Among 12 crystals that contain yttrium, one with a band gap of 0.884 eV (tolerance 0.100 eV) is sought. Each candidate is calculated in turn at the PBE level in VASP.

Values of volume per atom for each candidate, from earlier calculations, are listed below.

| candidate | volume per atom (Å³) |
|---|---|
| La2YAlO6 (P4/mmm) | 13.648 |
| Y3InN4 (Cmmm) | 14.363 |
| YAl3P3N (Cm) | 19.835 |
| RbYAg8 (C2/m) | 23.382 |
| Y2MgNiAg (Cmmm) | 22.506 |
| Ba2YCu5S6 (C2/m) | 20.573 |
| Y2Ge2O7 (Fd-3m) | 11.428 |
| Y2Pt2BiSb (R3m) | 24.848 |
| Y2Al5BN8 (P3m1) | 11.818 |
| YSc2Al2N5 (C2/m) | 11.054 |
| LuYTaNbO8 (P2) | 12.379 |
| YAlPd (P-62m) | 20.094 |

Earlier results show that band gaps of crystals that contain yttrium mostly fall as their volumes per atom rise. The choice of candidates follows this.

Starting with YAl3P3N, the result is 1.233 eV.

The result exceeds the target. The next candidate has a larger volume per atom: Ba2YCu5S6 (20.573 Å³), which gives 0.907 eV.

This crystal is the one sought, and the search ends.